Sought is the biaxial strain in its plane that brings the minimum direct gap of LaYGeI2 (single layer) to 0.94 eV, to within 0.01 eV, as calculated with HSE06@PBE in GPAW. The crystal structures were relaxed beforehand with another method, PBE. Results can be obtained for -1.5, -0.75, 0, +0.75 and +1.5 %, and for no other settings.

A first calculation at 0 % yields 0.99 eV.
The result lies above the target. To find the direction, a second run is made at -0.75 %: 0.93 eV.
Here the result meets the target of 0.94 eV within the tolerance, and the search is finished.
Exactly 0.94 eV would lie near -0.625 %, interpolated between the runs.